Calculations with PBEsol in the unnamed code are made one candidate at a time to find which of 10 crystals that contain bismuth has a maximum zone-centre phonon frequency without LO shift of 592.6 cm⁻¹, within 20.0 cm⁻¹. Earlier calculations give the following values of mean nearest-neighbour distance for the candidates.

| candidate | mean nearest-neighbour distance (Å) |
|---|---|
| Li3Bi (Fm-3m) | 2.88 |
| Cd4Bi2O (I4/mmm) | 2.50 |
| YBiSbBrO4 (I4/mmm) | 2.32 |
| LaBiO4 (C2/c) | 2.13 |
| NbBiO4 (Cmc2_1) | 2.01 |
| CaCuBi (half-Heusler) | 2.85 |
| AlGa3Bi3N (Pmm2) | 2.48 |
| RbKBi2F8 (P2/m) | 2.38 |
| AlIrBi2O6 (P4/mmm) | 2.07 |
| CrBiO3 (R32) | 2.07 |

Among crystals that contain bismuth, those with a larger mean nearest-neighbour distance have mostly had a lower maximum zone-centre phonon frequency without LO shift in earlier results, and the search uses this as a guide. Candidate 1 is Li3Bi, and the result is 320.2 cm⁻¹. The result is too low. The next candidate, Cd4Bi2O, has a smaller mean nearest-neighbour distance (2.50 Å) and gives 258.4 cm⁻¹. With Cd4Bi2O, the result moved away from the target instead of toward it. The mean nearest-neighbour distance evidently does not account for everything, and the search continues. Since the value falls short of the target, a crystal with a smaller mean nearest-neighbour distance is chosen next. This is NbBiO4, at 2.01 Å, which gives 856.7 cm⁻¹. A linear estimate based on the last two results points to a mean nearest-neighbour distance of about 2.23 Å, and YBiSbBrO4, the nearest remaining candidate at 2.32 Å, yields 562.5 cm⁻¹. The value lies below the target, so LaBiO4, whose mean nearest-neighbour distance is smaller at 2.13 Å, is calculated next. It gives 604.8 cm⁻¹. The search ends here, since this crystal meets the target within the tolerance.